## Finding the biaxial strain in the (0001) plane that gives InAs (wurtzite) a chosen mean nearest-neighbour distance

My aim was to find the biaxial strain in the (0001) plane for which the mean nearest-neighbour distance of InAs (wurtzite) comes to 2.6227 Å with an accuracy of 0.0040 Å. I did this with PET-OMAD-S in UPET. My calculations are limited to the settings -4.5, -3, -1.5 and 0 %.

The first calculation was at -1.5 %, and the result was 2.6151 Å.

Because stretching a crystal usually moves its atoms apart, and my value was too low, I tried 0 % next and obtained 2.6362 Å.

I found no setting that works. The neighbouring settings -1.5 % and 0 % give results on either side of 2.6227 Å, yet both are outside the tolerance. Of the two, -1.5 % comes closest with 2.6151 Å, and a linear estimate puts the target at about -1.0 %.